This memo sets out a search among 10 crystals that contain lanthanum for a longitudinal speed of sound of 5.29 km/s within 0.09 km/s, calculating one candidate at a time with optB88-vdW in CP2K.

Values of volume per atom from earlier calculations are available for all candidates and are given here.

```
candidate	structure	volume per atom (Å³)
La4PTe3	Pm-3m	32.931
LaTlS2	R-3m	29.554
CsLaTe2	R-3m	43.626
La2AlSi	Amm2	27.715
LaTlTe2	R-3m	38.658
LaTlSe2	R-3m	32.688
LaAg	CsCl type	28.304
LaS	rock salt	25.640
LaB6	Pm-3m	10.288
La2CdS4	spinel	29.362
```

Among crystals that contain lanthanum, a larger volume per atom has generally gone with a lower longitudinal speed of sound in earlier results, and the search is steered accordingly.

1. The first calculation, for La2AlSi, yields 4.54 km/s.
2. The value falls short of the target. We therefore moved to LaS, whose volume per atom is smaller at 25.640 Å³, and obtained 4.92 km/s.
3. Next comes LaB6, chosen for its smaller volume per atom of 10.288 Å³ because the last result was too low, and it yields 8.56 km/s.

Search closed after three runs. On the results to date and the rule used to guide the search, the required crystal should have a volume per atom between 10.288 Å³ and 25.640 Å³. None of the candidates not yet tried falls within that range. The nearest result was that of LaS, at 4.92 km/s.